For TaMoSiC (R3m), we look for the biaxial strain in the (0001) plane that gives a density of 9.81 g/cm³, to within 0.01 g/cm³. Each run is a PBEsol calculation in VASP 6.6.1. Only the settings -0.8, 0, +0.8 and +1.6 % are open to calculation, and no values in between can be tried.

Starting at 0 %, we find 9.88 g/cm³. So far the value is too high. Physics gives a clear hint here: stretching a crystal usually lowers its density. Following that hint, we move to +1.6 % and obtain 9.76 g/cm³. A linear estimate from the last two runs puts the target near +0.93 %. The nearest setting we can use is +0.8 %, and it gives 9.81 g/cm³. That is close enough to the target of 9.81 g/cm³, so we stop.